This brief records a search for the share of Ge replaced by Si that brings the Debye temperature of Ni2PdPtGe4 (Pm) to 347.6 K, to within 5.0 K, using MACE-MPA-0 as implemented in MACE. Results can be obtained at 0, 25, 50 and 75 %. Intermediate or additional settings are not available.

Starting at 0 %, the value obtained is 293.0 K. An extreme setting was used for the first run, and the resulting value fell short of the target. The remaining settings all lie on one side of it. Of these, 25 % came next and gave 323.2 K. A linear estimate from the last two results places the target near 45 %. At 50 %, the closest setting available, the value is 346.3 K. The target is thereby reached within the tolerance, which ends the search after a total of three runs.